Which of the crystals of three elements reaches the wanted Debye temperature

Which of 11 crystals of three elements reaches a Debye temperature of 723.3 K, within 30.0 K? To answer this, the Debye temperature is computed with PET-MAD-S 1.6 in UPET for one candidate at a time.

Each candidate's mean nearest-neighbour distance has been calculated before, and the table below summarizes these results.

```
candidate           mean nearest-neighbour distance (Å)
TaWSi4 (C2/m)                                    2.6254
Mo2SiGe3 (Amm2)                                  2.6334
ScAl3C3 (P6_3/mmc)                               2.0638
Pt5PbSb (P4/mmm)                                 2.8042
Hg2SeS (P-4m2)                                   2.6067
SiGeSn2 (C222)                                   2.7932
Sc3AlN4 (Pmmm)                                   2.1514
Ca4InBi (P4mm)                                   3.2444
TaVSe5 (P-1)                                     2.4308
TiNb5N6 (R32)                                    2.1894
Si2CN (R-3m)                                     2.0383
```

For crystals of three elements, a larger mean nearest-neighbour distance has mostly been found together with a lower Debye temperature in earlier results. The search uses this to decide which candidate to calculate next.

1. Starting the search, Hg2SeS is calculated first and gives 146.1 K.
2. This is too low, so the next candidate should have a smaller mean nearest-neighbour distance. The choice is Si2CN, whose mean nearest-neighbour distance is 2.0383 Å, and it gives 983.0 K.
3. The linear estimate from the last two results is a mean nearest-neighbour distance of about 2.2147 Å. Among those left, TiNb5N6 lies closest (2.1894 Å) and gives 735.2 K.

The target is met by TiNb5N6, with 735.2 K, and the workflow finishes after three runs.